# Finding the biaxial strain in the (0001) plane at which GaS (P6_3/mmc) reaches a given density

In this exercise, the biaxial strain in the (0001) plane is varied until the density of GaS (P6_3/mmc) equals 3.727 g/cm³ within 0.010 g/cm³. The values are calculated with PBE+D3 using GPAW. The search is restricted to the settings at which runs can be performed, namely 0, +1.5, +3 and +4.5 %.

The calculation at 0 %, our starting point, gives 3.811 g/cm³. As the value found so far is too high and stretching a crystal usually lowers its density, the search continues with +1.5 %. The result at this setting is 3.733 g/cm³. The result therefore meets the target within the tolerance. In total, two runs were needed.